A search among crystals that contain zirconium for a wanted longitudinal speed of sound

We seek, among 11 crystals that contain zirconium, a crystal with a longitudinal speed of sound of 6.9 km/s. A deviation of 0.1 km/s is accepted. Each candidate is calculated separately with rigid-ion Morse, using LAMMPS. The mean atomic mass requires no new calculation. The table shows it for every candidate.

<table>
<tr><th>candidate</th><th>mean atomic mass (u)</th></tr>
<tr><td>Zr4Ti3SnO16 (Pmm2)</td><td>37</td></tr>
<tr><td>Sc2ZrO5 (Cmc2_1)</td><td>33</td></tr>
<tr><td>Zr4TiSn3O16 (Pmm2)</td><td>43</td></tr>
<tr><td>BaSr2Zr3O9 (P-3m1)</td><td>49</td></tr>
<tr><td>Sr2ZrTiO6 (P4/mbm)</td><td>41</td></tr>
<tr><td>ZrSiO4 (F-43m)</td><td>31</td></tr>
<tr><td>BaSrZr2O6 (P4/mmm)</td><td>50</td></tr>
<tr><td>ZrTiAl4O10 (Amm2)</td><td>25</td></tr>
<tr><td>BaSr2Zr2SnO9 (Cmmm)</td><td>51</td></tr>
<tr><td>BaSrZrSnO6 (Pmm2)</td><td>53</td></tr>
<tr><td>BaZr2O5 (C2/m)</td><td>50</td></tr>
</table>

Among crystals that contain zirconium, a higher mean atomic mass mostly goes with a lower longitudinal speed of sound. We use this to guide the search.

The starting candidate is ZrTiAl4O10. The value obtained is 8.8 km/s.

Too high. We move to a higher mean atomic mass and select BaSr2Zr3O9, with 49 u. There the value is 7.5 km/s.

This is too high. The next candidate should have a higher mean atomic mass. We take BaSrZrSnO6, with a mean atomic mass of 53 u. It gives 6.9 km/s.

The search is complete after three runs. This is the crystal sought.